Searching crystals that contain gallium for a given maximum zone-centre phonon frequency without LO shift

Using PET-OMat-S in UPET, I calculate the maximum zone-centre phonon frequency without LO shift of one candidate at a time until one of 9 crystals that contain gallium reaches 355.36 cm⁻¹, within 10.00 cm⁻¹. Earlier calculations give the volume per atom of each candidate, listed in the table below.

```
candidate   structure  volume per atom (Å³)
AlGaPN         Pmc2_1                 15.40
MgCr4Ga        P4/nmm                 13.54
Ga3AlAs4        P-4m2                 23.75
ScGa2N3        P6_3mc                 12.74
Ga3AsN4          P3m1                 12.87
ScGaCu2Se4        I-4                 23.63
AlGaInAs3      P6_3mc                 25.59
Al4GaInAs6       P3m1                 24.53
Y2ScGaN4         R-3m                 12.67
```

Within crystals that contain gallium, the earlier data show that a larger volume per atom usually means a lower maximum zone-centre phonon frequency without LO shift. This guides which crystal I look at next.

First I calculate Al4GaInAs6, which gives 369.39 cm⁻¹.

The result lies above the target. Next I take AlGaInAs3, with a larger volume per atom of 25.59 Å³, and obtain 349.89 cm⁻¹.

With this crystal I have found the one with 355.36 cm⁻¹, after two runs in all.